The aim was to find the strain along [100] under uniaxial stress at which the volume per atom of InAlN2 (P-4m2) reached 12.82 Å³, within 0.01 Å³. Calculations with r2SCAN in the unnamed plane-wave code were used. Runs were possible only at 0, +1, +2 and +3 %.

At 0 %, the first run gave 12.78 Å³.

The last value came out too low. As stretching a crystal usually gives it more volume, the appropriate side was clear, and +2 % produced 12.89 Å³.

A straight line through the two latest runs gave about +0.7 % for the target, so the next run was at +1 %, the closest available. It gave 12.84 Å³.

No setting met the tolerance. The target of 12.82 Å³ lay between the results for 0 % and +1 %, two neighbouring settings, but neither result came within the tolerance. The closest was +1 %, at 12.84 Å³. A linear interpolation between the two results reached the target at about +0.7 %.